The question is at which biaxial strain in the (110) plane the phonon-limited hole mobility at 300 K of CdTe (zinc blende) reaches 130 cm²/(V s), within 3 cm²/(V s). Calculations with PBEsol in Quantum ESPRESSO answer it. For the mobility, the bands were fitted to HSE06 in VASP, and the electron–phonon couplings come from a GGA in Quantum ESPRESSO. Runs are available only at -1.5, -1, -0.5 and 0 %.

Starting at -1.5 %, the calculation gives 155 cm²/(V s).

The starting setting was the most extreme one available. Its value exceeded the target. Settings on the far side do not exist, so the search moved the other way. With -1 %, the value is 130 cm²/(V s). No further runs are needed. The tolerance is met.